Searching among crystals of three elements for a wanted minimum direct gap

Here we search 11 crystals of three elements for one with a minimum direct gap of 1.90 eV, with a tolerance of 0.20 eV. Each step is a PBE calculation in FLEUR MaX-R8.1 for a single candidate. Before these calculations, the crystal structures had been relaxed with a different method, PBEsol. We already have the mean atomic mass for all the candidates, as listed here.

| candidate | structure | mean atomic mass (u) |
|---|---|---|
| YAlSe3 | R-3c | 70.56 |
| MgCdF4 | Cmmm | 35.45 |
| Zn2HgTe3 | P6_3mc | 119.02 |
| LuSeF | R-3m | 90.98 |
| K2Na3Cl5 | I4/mmm | 32.44 |
| Hf5SiN8 | F-43m | 73.76 |
| CsSnBr3 | cubic perovskite | 98.27 |
| LuTlS2 | R-3m | 110.87 |
| ZnCd2Te3 | Imm2 | 112.17 |
| Zr3HfO8 | P-4m2 | 48.35 |
| Mn2SeS | R-3m | 55.23 |

When we look at earlier results for crystals of three elements, a higher mean atomic mass tends to go with a smaller minimum direct gap. That gives us a sensible way to choose. The first candidate is Zn2HgTe3, and its minimum direct gap comes out as 0.34 eV. We are below the target, so we go to LuSeF, whose mean atomic mass of 90.98 u is lower. This gives 2.54 eV. From a linear estimate through the last two points, the target lay near a mean atomic mass of 99.14 u. The nearest candidate left was CsSnBr3, with 98.27 u. Its result was 0.34 eV. The search is now finished, and it has not found the crystal we were after. From the rule behind the search and the values computed so far, the mean atomic mass should fall between 90.98 u and 98.27 u. Checking the remaining candidates shows that none of them is in this range. The nearest result came from LuSeF, at 2.54 eV.